We seek the thickness of a film with (110) faces for which the calculated surface energy of InAs (rock salt) equals 0.601 J/m² within 0.002 J/m². All runs use PET-MAD-S 1.6 in UPET. The setting can take only the values 4, 8, 12 and 16 Å, and each run uses one of these.

Starting at 12 Å, the calculation gives 0.597 J/m². The result falls short of the target, but from one run alone the direction of change is unknown. A second run at 16 Å gives 0.602 J/m². This agrees with the target of 0.601 J/m² to within the tolerance, which ends the search after two runs.